We looked for the biaxial strain in the (111) plane at which the volume per atom of AlAs (zinc blende) comes to 23.24 Å³, give or take 0.05 Å³. All runs were done with PBEsol in VASP. The available runs cover -1, 0, +1 and +2 %, and nothing in between or beyond.

At 0 %, the first result is 22.92 Å³. The value so far is too low. Since stretching a crystal usually gives it more volume, the next setting to try is +1 %, which gives 23.26 Å³. That counts as a match for the target, and the search ends here after two runs. Between the runs, an interpolated estimate for exactly 23.24 Å³ is about +0.94 %.